# Finding the share of Be replaced by Cd at which BeSe (zinc blende) reaches a target lattice parameter a

At which share of Be replaced by Cd the lattice parameter a of BeSe (zinc blende) comes to 5.1451 Å, within 0.0500 Å, is settled here by calculations with PET-OMat-S+D3(BJ) in UPET 0.3.1. Only the settings 0, 25, 75 and 100 % were available for the runs.

First, 100 % is tried, giving 6.1232 Å. A value that is too high at an end of the range leaves just one direction to go. So the search moves to 75 %. This run gives 5.8590 Å. From a straight line through the last two points, about 7 % should reach the target. Running at the nearest setting, 0 %, gives 5.1101 Å. Since this result is close enough to the target of 5.1451 Å, the search ends.